Using VASP 6.6.1 with PBEsol, we search for the pressure at which the density of Pb2SeS (P4/mmm) equals 8.32 g/cm³, allowing 0.03 g/cm³. Runs can be performed at 0, 1, 2, 3 and 4 GPa, but not at any intermediate setting.

At 0 GPa, the first result is 8.05 g/cm³.

Because pressure raises the density, a value that is too low points toward 2 GPa. That run gives 8.32 g/cm³.

This matches the target of 8.32 g/cm³ within the tolerance, so the search ends.